**Tuning the lattice parameter c of HgH3CSO3 (C2/c) through the pressure**

The target is a lattice parameter c of 8.71 Å for HgH3CSO3 (C2/c). A deviation of up to 0.02 Å is acceptable. We change the pressure and calculate with rVV10 in the unnamed plane-wave code. Only the following settings can be chosen for a run: 0, 1.5, 3, 4.5 and 6 GPa.

Our starting point is 0 GPa. There the calculation gives 8.92 Å. The current value is too high. Here the physics helps, since pressure usually shortens the lattice parameters. The next setting is therefore 1.5 GPa. It gives 8.81 Å. Let us use a straight line through the last two results. It suggests about 2.9 GPa. The closest setting we can run is 3 GPa. The result there is 8.70 Å. This value lies within the tolerance. The search ends after three runs.